# Search for a target surface energy among films with (100) faces

Among 11 films with (100) faces, I want the one whose surface energy comes to 1.5 J/m² within 0.1 J/m². The surface energy is calculated with PET-OMAD-S+D3(BJ) in UPET, candidate by candidate.

I collect the mean nearest-neighbour distance of each candidate from earlier calculations in the table below.

```json
[
  {"candidate": "SnSiO4(100)", "crystal structure": "Pmn2_1", "film": "7.4 Å", "mean nearest-neighbour distance (Å)": 1.818},
  {"candidate": "GaAlN2(100)", "crystal structure": "Pmn2_1", "film": "4.8 Å", "mean nearest-neighbour distance (Å)": 1.838},
  {"candidate": "Al3Sb2P(100)", "crystal structure": "Imm2", "film": "10.5 Å", "mean nearest-neighbour distance (Å)": 2.436},
  {"candidate": "Al5AsP4(100)", "crystal structure": "I-4", "film": "4.4 Å", "mean nearest-neighbour distance (Å)": 2.307},
  {"candidate": "Ga2InN3(100)", "crystal structure": "Cmc2_1", "film": "9.9 Å", "mean nearest-neighbour distance (Å)": 1.929},
  {"candidate": "InAlN2(100)", "crystal structure": "Pna2_1", "film": "8.6 Å", "mean nearest-neighbour distance (Å)": 1.891},
  {"candidate": "Sr2HfTiO6(100)", "crystal structure": "I4/m", "film": "5.6 Å", "mean nearest-neighbour distance (Å)": 2.004},
  {"candidate": "AlGa2Sb3(100)", "crystal structure": "I-4m2", "film": "8.8 Å", "mean nearest-neighbour distance (Å)": 2.629},
  {"candidate": "Al4GaSb5(100)", "crystal structure": "Imm2", "film": "8.7 Å", "mean nearest-neighbour distance (Å)": 2.637},
  {"candidate": "Al2GaP3(100)", "crystal structure": "Imm2", "film": "7.7 Å", "mean nearest-neighbour distance (Å)": 2.322},
  {"candidate": "Sc2GeTe2Se2(100)", "crystal structure": "Imm2", "film": "8.4 Å", "mean nearest-neighbour distance (Å)": 2.645}
]
```

For films with (100) faces, earlier results suggest that the surface energy is mostly lower where the mean nearest-neighbour distance is larger. I pick candidates on that basis.

Run 1 is Ga2InN3(100), giving 2.1 J/m².

The result is too high. Next is Al5AsP4(100), with a mean nearest-neighbour distance of 2.307 Å, which is larger. It gives 1.5 J/m².

That is the one. I stop here.